Finding the pressure that gives ZnAg2SnS4 (I-42m) a chosen density

This search uses PBEsol in VASP 6.6.1 to find the pressure at which ZnAg2SnS4 (I-42m) reaches a density of 5.177 g/cm³ within 0.020 g/cm³. Only a fixed set of settings is available for the runs, namely 0, 1.5, 3, 4.5 and 6 GPa.

A first run at 0 GPa returns 4.927 g/cm³.

The result so far is too low. Since pressure raises the density, the next setting should lie on the side that corrects this, so we ran 3 GPa, which gave 5.136 g/cm³.

The last step went the right way, but not far enough, so we go further, to 4.5 GPa. This gives 5.230 g/cm³.

We were not able to reach the target within the tolerance. It lies between the results for 3 GPa and 4.5 GPa, two neighbouring settings, and no setting exists between them. The best we can report is 3 GPa, with 5.136 g/cm³. A linear estimate places the target of 5.177 g/cm³ at about 3.7 GPa.